The density of Al2InAs2N (I-4m2) is to be brought to 4.80 g/cm³, within 0.01 g/cm³, by adjusting the biaxial strain in the (001) plane. Each setting is calculated with PBEsol using VASP. Calculations are available only at the following settings: -1, 0, +1 and +2 %.

Starting at 0 %, the result is 4.85 g/cm³. It is known that stretching a crystal usually lowers its density. With the current value too high, the next run therefore uses +1 % and returns 4.83 g/cm³. The last two runs, joined by a straight line, point to about +2.5 %. The nearest setting that can be used is +2 %, giving 4.80 g/cm³. As this falls within the tolerance, the search is complete.